## Finding the pressure that gives ZnAg2SnS4 (I-42m) a chosen band gap

We want to know at which pressure the band gap of ZnAg2SnS4 (I-42m) comes to 1.507 eV, allowing a deviation of 0.006 eV. Calculations with HSE06 in VASP 6.6.1 give the answer. You may choose only among 0, 1.5, 3, 4.5 and 6 GPa, since no other settings can be run.

A first calculation at 0 GPa yields 1.442 eV.

The first run used a setting at one end of the range, and its value came out too low. Only settings on one side remain, so the next run uses 1.5 GPa. It gives 1.476 eV.

Following a straight line through the last two points, the target should lie near 2.9 GPa. So the next run is at 3 GPa, the closest setting, and gives 1.507 eV.

The run at 3 GPa gives 1.507 eV, which is close enough to 1.507 eV. In total, the search took three runs.

The following table shows each of the runs described above, in chronological order.

| pressure (GPa) | band gap (eV) |
|---|---|
| 0 | 1.442 |
| 1.5 | 1.476 |
| 3 | 1.507 |